Using the unnamed code and r2SCAN, the refractive index of 11 crystals that contain nitrogen is calculated one candidate at a time until a value of 2.05 within 0.01 is found. The calculations were performed on structures relaxed in advance with PBE.

For each candidate, the band gap has been obtained in earlier calculations. The values are as follows.

```
candidate	structure	band gap (eV)
Si2GeN4	Pm	4.01
Si5GeN8	Pm	4.45
ScAlIn2N4	Cm	1.48
AlGa5N6	P3m1	2.39
AlN	wurtzite	4.67
Si3N4	P6_3/m	4.90
Al3Ga2InN6	P1	2.68
BN	wurtzite	5.77
GaN	wurtzite	2.12
AlB5N6	P31m	5.73
Al5BN6	P31m	5.00
```

A trend is known from earlier results for crystals that contain nitrogen: a larger band gap mostly goes with a lower refractive index. It is applied here to guide the choice.

For Si3N4, the first candidate, a refractive index of 2.01 is obtained. With the result too low, Si5GeN8 is calculated next, as its band gap of 4.45 eV is smaller. The value obtained is 2.04. The crystal sought is thereby found, and no further candidates are examined.